We look for a crystal among 9 crystals of four elements whose maximum zone-centre phonon frequency without LO shift is 1154.74 cm⁻¹, within 40.00 cm⁻¹. The maximum zone-centre phonon frequency without LO shift is calculated with PBE, using VASP 6.6.1, for one candidate after the other. For each candidate we already have the bulk modulus from previous calculations:

| candidate | structure | bulk modulus (GPa) |
|---|---|---|
| CdHgTeSe | R3m | 38.0 |
| LiLaSn2O6 | Fm-3m | 153.2 |
| LaLuSO2 | P3m1 | 39.3 |
| AlGaIn2Sb4 | P-4m2 | 41.1 |
| YbNi2SiGe | I4mm | 102.6 |
| Ba2SrHf3O9 | P4/mmm | 160.1 |
| CaMgHN | I4_1md | 67.9 |
| Al2GaB2N5 | R3m | 225.1 |
| CsSnI2Cl | Pmmm | 15.4 |

For crystals of four elements, a higher bulk modulus has mostly gone together with a higher maximum zone-centre phonon frequency without LO shift in earlier results, and this helps us decide which candidate to try.

A first calculation for LiLaSn2O6 gives 824.04 cm⁻¹. Since the result is below the target, we look for a higher bulk modulus. Al2GaB2N5, at 225.1 GPa, gives 1131.60 cm⁻¹. The search ends here, as this crystal matches what we were looking for.